The task is to find, among 15 crystals of space group P3m1, a crystal whose mean nearest-neighbour distance lies within 0.040 Å of 1.910 Å. Candidates are calculated one after the other with rev-vdW-DF2 in VASP 6.6.1. The mean atomic mass of each candidate is already known and is listed below.

| candidate | mean atomic mass (u) |
|---|---|
| TiMo4Te6Se4 | 100.88 |
| GaB5PN5 | 18.73 |
| GaIn7WSe7 | 100.63 |
| NbBiCl | 112.45 |
| GaIn3Te2SeS | 97.55 |
| SnPb3I8 | 146.29 |
| WMoTe4 | 131.70 |
| Si8GeC7 | 23.84 |
| Ti2MoSe4S2 | 63.52 |
| V2PtSnSe8 | 87.29 |
| HgPbTe2 | 165.75 |
| WSnS4 | 71.80 |
| Ag2SnPbS5 | 77.99 |
| PtSn4Se8S2 | 91.05 |
| Ti2CrSe4S2 | 58.64 |

The search is guided by earlier results for crystals of space group P3m1, in which those with a higher mean atomic mass mostly also have a larger mean nearest-neighbour distance.

1. GaIn7WSe7 is calculated first. Its mean nearest-neighbour distance is 2.631 Å.
2. The result is too high. Turning to a lower mean atomic mass, the next candidate is Si8GeC7 (23.84 u), which gives 1.924 Å.

With this, the search has found the crystal it was looking for after two runs.